At what share of N replaced by C would the lattice parameter c of AlN (wurtzite) reach 4.976 Å, within 0.001 Å? Calculations with PBEsol in the unnamed plane-wave code were used to find out. Only a fixed set of settings was available for the simulations: 0, 2.78, 4.17 and 6.25 %.

A first calculation at 6.25 % yielded 4.965 Å. Since the first run, at one end of the settings, had landed too low, the remaining candidates all lay on one side of it. The calculation at 2.78 % followed and returned 4.975 Å. This matched 4.976 Å closely enough, and the search was complete.